Which of 16 point defects in crystals that contain germanium has a defect formation energy of 12.06 eV, within 0.50 eV? Calculations with PBE in Quantum ESPRESSO 7.5, one candidate at a time, can find out.

Earlier calculations already give the maximum shift of a host atom of each candidate, as the table shows.

```
candidate,crystal structure,defect,max. shift of a host atom (Å)
NiRuGe4,R-3m,"Ni vacancy, cell of 23 atoms",0.10
W3Si5Ge,Cm,"Si vacancy (site 2 of 5), cell of 26 atoms",0.14
TiTa2Si4Ge2,C2,"Si vacancy (next to 2 Ge, 7 Si, 2 Ta and 3 Ti), cell of 26 atoms",0.13
Si3Ge3N8,Cc,"Si vacancy (site 1 of 3), cell of 27 atoms",0.34
Ti4Si3Ge,Cmmm,"Ge-on-Si antisite (next to 2 Ge, 2 Si and 8 Ti), cell of 32 atoms",0.09
Si3GeO8,Cmmm,"Ge-on-Si antisite (site 1 of 2), cell of 24 atoms",0.09
Si5GeC4,Imm2,"Si vacancy (next to 3 C), cell of 29 atoms",1.93
GeO2,P4_2/mnm,"Li interstitial, cell of 25 atoms",0.11
Zr2Ge2PCl,P4mm,"Cl-on-P antisite, cell of 24 atoms",0.11
SiGeSn2,R3m,"Si-on-Ge antisite, cell of 28 atoms",0.04
TiPtGe,half-Heusler,"Pt vacancy, cell of 23 atoms",0.20
V6SiGe,Pm-3,"Si-on-Ge antisite, cell of 32 atoms",0.03
MoSiGe,I4mm,"Ge vacancy, cell of 26 atoms",0.19
LiNbGeO5,Pnma,"Li-on-Nb antisite, cell of 32 atoms",0.42
HfSiGe2O8,P2,"Ge vacancy (site 2 of 2), cell of 23 atoms",0.26
Si7Ge2Sn,R3m,"F interstitial, cell of 31 atoms",0.07
```

Among point defects in crystals that contain germanium, a larger maximum shift of a host atom has mostly gone together with a higher defect formation energy in earlier results, and that pattern guides the search.

The search starts with the Pt vacancy in TiPtGe, which gives 3.21 eV.

Since the value is below the target, the Li-on-Nb antisite in LiNbGeO5 follows, its maximum shift of a host atom of 0.42 Å being larger. It returns 11.84 eV.

That matches the target of 12.06 eV, so this crystal is the one sought.